At which pressure does the density of Ni3Cu3Sn2 (R3m) reach 10.606 g/cm³, within 0.050 g/cm³? Calculations with PBEsol in the unnamed plane-wave code answer this. Values are available at 0, 5, 10 and 20 GPa. Other settings have no entries.

We start at 10 GPa. This gives 10.130 g/cm³. Because pressure raises the density, a value that is too low calls for a move to 20 GPa. The run with 20 GPa gives 10.579 g/cm³. That is within the tolerance. In total the search took two runs.